### Which of the crystals of space group Pmmm has the wanted density of states near the Fermi level

The task is to find, among 13 crystals of space group Pmmm, one with a density of states near the Fermi level of 0.779 states/eV per atom, within 0.030 states/eV per atom. Candidates are calculated one by one with PBEsol in FLEUR. Before these calculations, the structures had been relaxed with LDA.

The following table gives the mean atomic mass, known in advance, for all candidates:

| candidate | mean atomic mass (u) |
|---|---|
| Fe2Ni2Pd3Ir | 92.6 |
| Fe2Ni2Pd3Rh | 81.4 |
| Fe2CoNi2Pd3 | 75.9 |
| FeCoNi4Pt2 | 92.5 |
| Fe2CoNi | 57.3 |
| MnFe2Ni2Pd3 | 75.4 |
| TiMn2AuO4 | 52.3 |
| FeNi2Pt | 92.1 |
| Mn2FeAuO4 | 53.3 |
| Co4Ni3Cu | 59.4 |
| TiNbSi2 | 49.2 |
| CoNi4Pt2Ru | 98.1 |
| CoNi4PdPt2 | 98.8 |

For crystals of space group Pmmm, mean atomic mass and density of states near the Fermi level mostly rise together in earlier results. A higher mean atomic mass thus points to a higher density of states near the Fermi level. This rule is limited to crystals of space group Pmmm.

For the first candidate, Fe2CoNi2Pd3, the density of states near the Fermi level is 0.595 states/eV per atom. Since the result is too low, the next choice is Fe2Ni2Pd3Rh, with a higher mean atomic mass of 81.4 u. The calculation gives 0.753 states/eV per atom. This crystal meets the target. No further candidates are needed.